# Exercise: tuning the volume per atom of BAs (zinc blende) through the strain along [111] under uniaxial stress

Our target is a volume per atom of 14.045 Å³ for BAs (zinc blende), with a tolerance of 0.020 Å³. The quantity to vary is the strain along [111] under uniaxial stress. Calculations are done with PBE+D3 in CP2K. Only the settings 0, +1.2, +2.4 and +3.6 % are available for the calculations.

The first run is at 0 %. It gives 13.773 Å³. Physics helps here: stretching a crystal usually gives it more volume. The current value is too low. So we move to +1.2 %. Its result is 13.909 Å³. A linear estimate from the last two runs gives about +2.4 %. The nearest setting we can use is +2.4 %. There the value is 14.049 Å³. This lies within the tolerance, so we are done.